This search looks for the biaxial strain in the (100) plane that brings the strain normal to the plane of CrWSi2Ge2 (Amm2) to -0.7 %. A deviation of up to 0.1 % is accepted. All runs use PBE in the unnamed plane-wave code. Only the settings -2, -1, +1 and +2 % were available for the runs.

We begin at -2 %. The result is 0.7 %. The result so far is too high. It is known that a crystal that is stretched in a plane usually gets thinner across it. The next run therefore uses -1 %. It gives 0.4 %.

A straight line through the last two runs reaches the target at about +2.7 %. The nearest available setting is +2 %. It gives -0.7 %. This is close enough to the target value of -0.7 %. The search therefore ends.